# Selecting by longitudinal speed of sound among crystals of space group Imm2

I sought, among 13 crystals of space group Imm2, a crystal with a longitudinal speed of sound of 4.2 km/s within 0.2 km/s. The longitudinal speed of sound was computed with PET-OMat-S in UPET, one candidate at a time.

I list here the mean atomic mass of the candidates, a quantity already available for all of them.

```
candidate,mean atomic mass (u)
ZnHg2Te3,142
TaVC2,64
MoSi2C3,31
Zn5TeSeS3,63
Si4GeSn5,78
Mg2HgTe3,105
TaNbAl2O8,38
Ga3AsP2,58
Ge7Sn3,86
ZrHfNbN3,67
Nb2GeS,73
NbNiPt,116
AlIn2As2N,70
```

Among crystals of space group Imm2, a higher mean atomic mass has mostly gone together with a lower longitudinal speed of sound in earlier results, and I let this guide my choice.

I began with Ga3AsP2, for which the longitudinal speed of sound comes out as 5.4 km/s. As the value is too high, I went on to Si4GeSn5, whose mean atomic mass of 78 u is higher. The calculation gives 4.6 km/s. A linear estimate from the last two results places the target near a mean atomic mass of 88 u. The closest remaining candidate is Ge7Sn3 (86 u), which gives 4.2 km/s. I stop here, since this crystal meets the target of 4.2 km/s.